### Which share of Zn replaced by Mg gives ZnCN2 (I-42d) the wanted lattice parameter a

To find the share of Zn replaced by Mg at which the lattice parameter a of ZnCN2 (I-42d) is 8.99 Å, within 0.01 Å, I ran a series of calculations with PET-OMat-S in UPET 0.3.1. Bear in mind that the calculations can be set up at 0, 25, 50, 75 and 100 % and at no other settings.

I started at 0 % and got 8.96 Å. Because the run at the end of the range already gave too low a value, the remaining candidates all lay on one side of it. Of those, 50 % was next, and it gave 9.02 Å.

A straight line through the last two runs reaches the target at about 25 %, and the nearest setting available is 25 %, which gave 8.99 Å. This run, at 25 %, gave 8.99 Å, which is close enough to 8.99 Å, and so three runs were enough.

Below is the full list of those runs, kept in the order in which they were made.

```
share replaced (%)	a (Å)
0	8.96
50	9.02
25	8.99
```